**Locating the number of layers that sets the minimum direct gap of SnSeS (P3m1)**

The question was at which number of layers the minimum direct gap of SnSeS (P3m1) comes to 1.3 eV, within 0.1 eV. We answered it with GLLB-SC calculations in GPAW. The crystal structures had been relaxed beforehand with a different method, r2SCAN+D3(BJ). Runs can be performed at 1, 2, 3 and 5 layers, and at no other setting.

At 2 layers, the first calculation gave 2.1 eV. The value was too high, but one run cannot show the direction. We therefore ran a second calculation at 3 layers and obtained 1.8 eV.

The last change moved toward the target but fell short. A run further on, at 5 layers, gave 1.2 eV. This lies within the tolerance of the target value. No further runs are needed.